Which of the crystals that contain terbium has the wanted maximum atomic spin moment

Here is how I searched 11 crystals that contain terbium for a maximum atomic spin moment of 5.53 μB, within 0.01 μB. The runs used PBE in VASP 6.6.1, one candidate at a time. These are the densities of states near the Fermi level from earlier calculations, one per candidate.

| candidate | DOS within 0.2 eV of the Fermi level (states/eV per atom) |
|---|---|
| TbY2ClO4 (P4/mmm) | 0.672 |
| TbRhSi3 (I4mm) | 1.061 |
| TbInAu2 (Heusler) | 1.645 |
| TbS (rock salt) | 2.860 |
| TbNi4Si (Cmmm) | 1.403 |
| TbO (rock salt) | 2.506 |
| TbGa5Co (P4/mmm) | 0.913 |
| Tb3Al (Cu3Au type) | 4.191 |
| TbSe (rock salt) | 2.946 |
| TbTe (rock salt) | 3.132 |
| Tb2BiO2 (I4/mmm) | 1.738 |

For crystals that contain terbium, earlier results show a clear trend. A higher density of states near the Fermi level usually means a smaller maximum atomic spin moment. So I picked candidates with that in mind.

1. The first run was for TbSe. It gave a maximum atomic spin moment of 5.49 μB.
2. Too low. Next was TbO, with a lower density of states near the Fermi level of 2.506 states/eV per atom. The result was 5.57 μB.
3. The last two results, on a straight line, call for a density of states near the Fermi level near 2.726 states/eV per atom. Among the remaining crystals, TbS is closest with 2.860 states/eV per atom. Its result was 5.53 μB.

This one fits, so I stopped here.